Which of 10 crystals of space group R-3m has an elastic constant C33 of 368.2 GPa, within 2.0 GPa? To find out, we calculate the elastic constant C33 of one candidate after another with LDA in SIESTA. Earlier calculations provide the mean nearest-neighbour distance for every candidate, as summarised below.

| candidate | mean nearest-neighbour distance (Å) |
|---|---|
| CaPbSe2 | 2.9517 |
| SrPbSe2 | 3.0589 |
| Ga3Pb2S2 | 2.8122 |
| Ga2TeS | 2.7049 |
| MgPbSe2 | 2.8277 |
| Pb2TeSe | 3.0938 |
| Ge2SeS | 2.7122 |
| Bi2Se3 | 2.9079 |
| Bi2S3 | 2.7830 |
| InAuO2 | 2.0661 |

Among crystals of space group R-3m, a larger mean nearest-neighbour distance has mostly gone together with a lower elastic constant C33 in earlier results. The search uses this as a guide.

The first candidate is Ga3Pb2S2, and its elastic constant C33 comes out as 104.7 GPa. To bring the value up, we go to a smaller mean nearest-neighbour distance. The candidate InAuO2, at 2.0661 Å, gives 367.4 GPa. The search is complete after two runs, with this crystal as the result.